Screening crystals of two elements for a target elastic constant C44

Our task is to find, among 14 crystals of two elements, a crystal whose elastic constant C44 is 65.5 GPa, within 5.0 GPa. Each candidate is calculated in turn with PBEsol, using VASP 6.6.1. We start from values of volume per atom that were already calculated for every candidate:

```
candidate    structure  volume per atom (Å³)
AgPt             P-3m1                15.650
IrRu            P4/mmm                13.697
VO2           P4_2/mnm                 9.641
CaH2            rutile                15.214
CaPd2      cubic Laves                18.342
NaNi2      cubic Laves                13.550
Li3Sb            Fm-3m                17.103
CuMo3       Cu3Au type                14.312
Li3In            Fm-3m                17.728
ZnCu             Fd-3m                12.396
Bi4S3             R-3m                27.359
NiCu         CsCl type                10.843
HgS          rock salt                20.391
ZrRu         CsCl type                16.885
```

A useful guide comes from earlier results for crystals of two elements. Those with a larger volume per atom mostly have a lower elastic constant C44, so we pick candidates with this in mind. Our first candidate, NiCu, has an elastic constant C44 of 138.1 GPa. Since we are above the target, we choose a crystal with a larger volume per atom. CaH2, at 15.214 Å³, gives 21.5 GPa. A linear estimate from the last two results points to a volume per atom of about 13.565 Å³. Of those left, NaNi2 is nearest at 13.550 Å³. It gives 60.8 GPa. This is the crystal we were looking for, and the search ends here after three runs.